**Search over pressure for a target density of NbAlO4 (P2_1/c)**

The task was to determine at which pressure NbAlO4 (P2_1/c) has a density of 5.420 g/cm³ to within 0.010 g/cm³. I answered it with PBEsol runs in SIESTA 5.4.2. My runs are restricted to a fixed set of settings, namely 0, 3, 6 and 9 GPa.

I started at 0 GPa and obtained 5.393 g/cm³.

So far the result is too low. It is known that pressure raises the density. On that basis I continued with 3 GPa, which gave 5.457 g/cm³.

This search stops without a setting that meets the tolerance. The target of 5.420 g/cm³ falls between the results of the adjacent settings 0 GPa and 3 GPa, and neither is close enough. The best available is 0 GPa, which gave 5.393 g/cm³. A linear estimate between them places the target at about 1.3 GPa.